**Selecting one of the crystals of space group P3m1 by its volume per atom**

The task is to find, among 9 crystals of space group P3m1, one with a volume per atom of 10.18 Å³ ± 0.50 Å³. Candidates are calculated one after another with LDA in SIESTA 5.4.2. Known values of the mean atomic mass for the candidates are as follows.

```
candidate    mean atomic mass (u)
Nb3Ge2SnC2                  70.84
GaInAsN                     68.37
In2PN                       68.66
ZrNb3Al2C2                  55.99
WSnTe3Se                   127.39
Pb3TeSeS                   143.37
Ta4Ge3Sn2C3                101.26
ScAlInN3                    38.13
Zn2PBr                      60.41
```

In earlier results for crystals of space group P3m1, those with a higher mean atomic mass mostly also had a larger volume per atom. This trend is used to decide which candidate to try next.

1. Nb3Ge2SnC2 is calculated first, and its volume per atom is 17.23 Å³.
2. The result lies above the target, which points to a lower mean atomic mass. The next candidate is ScAlInN3, with 38.13 u, and it gives 10.52 Å³.

This crystal is the one that was looked for, so the search ends here.